**Target ionisation energy among films that contain oxygen**

The question here is which of 11 films that contain oxygen has an ionisation energy of 6.02 eV, to within 0.08 eV. We calculate the ionisation energy for one candidate at a time with LDA in VASP 6.6.1.

The table below lists the mean nearest-neighbour distance for each candidate, taken from earlier calculations.

| candidate | crystal structure | film | mean nearest-neighbour distance (Å) |
|---|---|---|---|
| Mg3ZnO4(11-20) | P3m1 | 4.8 Å | 1.8875 |
| ZrO2(100) | P4_2/nmc | 5.3 Å | 2.0716 |
| ZrHfO4(110) | I4_1/a | 7.1 Å | 1.9972 |
| Al2GaInO6(10-10) | P-3m1 | 10.9 Å | 1.8784 |
| Sc2Si2O7(110) | C2/m | 15.1 Å | 1.7022 |
| MgZn2CdO4(11-20) | P3m1 | 6.5 Å | 1.9176 |
| Ta2O5(010) | Cmmm | 6.5 Å | 1.9169 |
| Hf3Ti2O10(100) | – | 9 Å, Ti at the surface | 1.9619 |
| Mg4ZnO5(001) | Immm | 14.8 Å | 2.0416 |
| HfO2(100) | P4_2/nmc | 7.0 Å | 1.9894 |
| AlInO3(11-20) | R3c | 7.7 Å | 1.8927 |

The choice is guided by earlier results for films that contain oxygen, in which candidates with a larger mean nearest-neighbour distance mostly have a lower ionisation energy.

1. For Sc2Si2O7(110), the first candidate, the calculated ionisation energy is 7.51 eV.
2. Too high, then, so we look for a larger mean nearest-neighbour distance and pick AlInO3(11-20) (1.8927 Å). The result is 6.86 eV.
3. The result is too high. Choosing a larger mean nearest-neighbour distance, we take ZrHfO4(110), whose mean nearest-neighbour distance is 1.9972 Å, and get 6.03 eV.

This is the crystal we were looking for, so the search ends here.